The question is at which biaxial strain in the (110) plane the band gap of ZnSiAs2 (I-42d) reaches 1.30 eV, within 0.03 eV. It is answered by r2SCAN calculations in VASP. Runs can be performed at the following settings only: -3.6, -2.4, -1.2 and 0 %.

The search is started at -3.6 %, where 0.86 eV results. Too low a value was returned by the first run, made at an extreme setting. This left settings on a single side, of which -1.2 % was taken next. It gave 1.29 eV. The result lies close enough to the target, and no further runs are needed. In total, two runs were made.